At which biaxial strain in the (001) plane does the mean nearest-neighbour distance of Ti8Si5Ge3 (Pm) come to 2.6108 Å? We accept results within 0.0010 Å. The calculations use MACE-MPA-0 in MACE. The runs are limited to -1, 0, +1 and +2 %.

We start at +1 %. The result is 2.6008 Å. The result was too low, so the setting had to change. From physics, stretching a crystal usually moves its atoms apart. This points to +2 %, which gave 2.6111 Å. The run at +2 % gives 2.6111 Å. This meets the target of 2.6108 Å. It took two runs in total.